The question here is what biaxial strain in the (0001) plane brings the band gap of MoSeS (P6_3mc) to 0.899 eV, to within 0.010 eV. Calculations with TASK in GPAW 26.7.0 answer it. All structures come from an earlier relaxation with PBE+D3(BJ). The settings we could run are 0, +0.75, +1.5 and +2.25 %. Nothing in between was computed.

Starting point 0 %, result 0.951 eV. First run: an extreme setting, and the value is too high. There is nothing further out in that direction, so the search moves the other way. +0.75 % gives 0.931 eV. Drawing a straight line through the last two results puts the target near +1.95 %. I ran the nearest setting, +2.25 %, and got 0.734 eV. Since the target falls between +0.75 % and +2.25 %, I tried +1.5 % in between and got 0.871 eV. Neither +0.75 % nor +1.5 % gets within the tolerance, although the target of 0.899 eV lies between their results and the two settings are neighbours. Closest result: 0.871 eV, from +1.5 %. By linear interpolation the target corresponds to about +1.15 %.